Which strain along [001] under uniaxial stress gives AlTc2 (I4/mmm) a maximum zone-centre phonon frequency without LO shift of 352.2 cm⁻¹, within 0.4 cm⁻¹? Runs with PBEsol in Quantum ESPRESSO settle it. The search is limited to -2.25, -1.5, -0.75 and 0 %, as runs at other settings are not possible.

A run at 0 % yields 346.2 cm⁻¹. Starting at the extreme setting left a value that is too low. Every remaining setting lies on one side. The next run uses -0.75 % and gives 349.1 cm⁻¹. The last two results, joined by a straight line, hit the target at about -1.55 %. A run at -1.5 %, the nearest setting, gives 351.9 cm⁻¹. This meets the target of 352.2 cm⁻¹ within the tolerance, and the search ends after three runs.